Search among crystals of two elements for a chosen mean nearest-neighbour distance

Among 16 crystals of two elements, which has a mean nearest-neighbour distance of 2.187 Å, within 0.030 Å? To find out, we calculated the mean nearest-neighbour distance of one candidate at a time with PBEsol in VASP.

Before the search, the mean atomic mass of each candidate was already available. It is listed below.

\begin{tabular}{lrr}
\hline
candidate & structure & mean atomic mass (u) \\
\hline
BeRh & CsCl type & 56 \\
Si7C & I-42m & 26 \\
CoRu2 & Fmmm & 87 \\
PtSb & rock salt & 158 \\
SnC & rock salt & 65 \\
RuSb2 & Pnnm & 115 \\
WMo4 & R-3m & 114 \\
HgSe2 & Pa-3 & 120 \\
BP & WC type & 21 \\
MnFe & Cmme & 55 \\
FeCu & P4/mmm & 60 \\
AuBi3 & Fm-3m & 206 \\
WN & P-62m & 99 \\
Mo3Si & Pm-3n & 79 \\
ReMo2 & Fmmm & 126 \\
Co3Ge & Cu3Au type & 62 \\
\hline
\end{tabular}

Among crystals of two elements, a higher mean atomic mass mostly goes with a larger mean nearest-neighbour distance, according to earlier results. This guides which candidate to try next. Starting with BeRh, we obtain a mean nearest-neighbour distance of 2.385 Å. The value lies above the target. A crystal with a lower mean atomic mass is therefore next: BP, whose mean atomic mass is 21 u. It gives 2.171 Å. That matches the target of 2.187 Å, so this is the crystal sought, found after two runs.